The search described below seeks the biaxial strain in the (010) plane at which SrAg4PbO4 (C2) has a band gap of 2.06 eV, within 0.01 eV, with every run done with r2SCAN in the unnamed code. Before these calculations, all structures were relaxed with PBE. Runs are available at -3, -1.5, 0, +1.5 and +3 % and at no other settings, which means the setting in question can only be one of these.

Starting at 0 %, the calculation gives 2.12 eV. As the result is too high and the direction of change is not yet known, the next run is placed at −3 %, which yields 2.00 eV. From a straight line through the last two runs, the target should be reached at about −1.5 %. The next run is therefore made at −1.5 %, the nearest setting available, and gives 2.06 eV. This lies within the tolerance, so the search ends here after three runs.

The following table gathers these runs, ordered as they were performed.

| strain (%) | band gap (eV) |
|---|---|
| 0 | 2.12 |
| −3 | 2.00 |
| −1.5 | 2.06 |